Finding a crystal with a set longitudinal speed of sound among crystals of space group Cmmm

In this section I try to find which of 10 crystals of space group Cmmm has a longitudinal speed of sound of 7.39 km/s to within 0.10 km/s, calculating the longitudinal speed of sound of one candidate after another with MACE-MPA-0 in MACE 0.3.16.

From earlier calculations, the mean nearest-neighbour distance is available for every candidate, as shown in the following table.

| candidate | mean nearest-neighbour distance (Å) |
|---|---|
| HfTaNb2C4 | 2.2510 |
| Mn3Co2IrGe6 | 2.4708 |
| Zr3VN4 | 2.2326 |
| ZrV3N4 | 2.0792 |
| ZrGe3O8 | 1.9337 |
| ZrSi3O8 | 1.8237 |
| TiAl2W | 2.7163 |
| Ba3Ni | 3.1055 |
| Lu2Co5RuB4 | 2.2119 |
| CoCu2Pt | 2.6018 |

Since earlier results for crystals of space group Cmmm show that a larger mean nearest-neighbour distance generally comes with a lower longitudinal speed of sound, this was used as a guide in the search.

The search begins with CoCu2Pt, for which the calculation gives 4.52 km/s. This is too low, so the next candidate should have a smaller mean nearest-neighbour distance: ZrV3N4, with a mean nearest-neighbour distance of 2.0792 Å, which gives 7.43 km/s. That is within the tolerance, which identifies this crystal as the one being searched for.